Among 12 crystals of three elements, one with a formation energy of -0.583 eV/atom within 0.070 eV/atom is sought. Candidates are calculated one after the other with PBEsol using SIESTA. Previous calculations have established the volume per atom of each candidate. The table below presents these values.

```
candidate                  volume per atom (Å³)
BaFe2Se3 (Cmcm)                          21.558
GeSiO3 (cubic perovskite)                 9.223
ScAlAu2 (Heusler)                        17.314
Al2SbP (R3m)                             24.925
Rb2Sn2O3 (R-3m)                          23.075
SiGeO4 (I4_1md)                           8.764
ZrMoO5 (I4mm)                            19.450
Sn2SeS (Pmmn)                            25.518
HfW3O8 (P2/m)                            11.414
Zn2CuO3 (P6_3mc)                         11.705
CsMn2P2 (I4/mmm)                         20.348
K2PtF4 (I4/mmm)                          17.777
```

Among crystals of three elements, a larger volume per atom has generally been found to accompany a higher formation energy in earlier results. The selection of candidates is guided accordingly. The first candidate is ScAlAu2, with a formation energy of -0.779 eV/atom. To raise the result, a candidate with a larger volume per atom is selected, namely ZrMoO5 (19.450 Å³). It yields -2.465 eV/atom. The result for ZrMoO5 moved away from the target, contrary to the rule of thumb, which shows that the volume per atom is not the only factor. Since the result falls short of the target, the next candidate is chosen with a larger volume per atom. This is Sn2SeS, with a volume per atom of 25.518 Å³, and its calculation yields -0.519 eV/atom. The deviation from the target lies within the tolerance. This crystal is accordingly the one sought, found after three runs.